The task is to find the biaxial strain in the (10-10) plane that gives TaC (P-62m) a volume per atom of 11.98 Å³ within 0.01 Å³. Each run is a MACE-MPA-0 calculation in MACE. Runs are restricted to the following settings: -3, -2, -1 and 0 %.

The first run is at -2 % and gives 12.06 Å³.
So far the value is too high. The next setting follows from the fact that stretching a crystal usually gives it more volume, which points to -3 %. Its result is 11.98 Å³.
That is within the tolerance, so the search stops here.